# The density of crystals of the WC type: locating a target value

The question to be answered is which of 8 crystals of the WC type has a density of 16.1 g/cm³, within 0.4 g/cm³. The density is calculated for one candidate at a time with LDA in ABINIT. For all candidates, the mean atomic mass is known in advance. The values are as follows.

\begin{tabular}{lr}
\hline
candidate & mean atomic mass (u) \\
\hline
IrRu & 147 \\
TiAl & 37 \\
TiO & 32 \\
WC & 98 \\
PtMo & 146 \\
AgAu & 152 \\
TiAu & 122 \\
TaN & 97 \\
\hline
\end{tabular}

Among crystals of the WC type, a higher mean atomic mass has mostly been found to go with a higher density. The choice of candidates is guided accordingly.

1. The search is begun with TiAu, for which 12.7 g/cm³ is obtained.
2. This is too low, so a crystal with a higher mean atomic mass is taken next: IrRu, whose mean atomic mass is 147 u. It gives 18.1 g/cm³.
3. The linear estimate from the last two results is a mean atomic mass of about 138 u. Since PtMo, at 146 u, is the closest candidate remaining, it is calculated next, giving 16.4 g/cm³.

The search is concluded here, as this crystal gives the required value.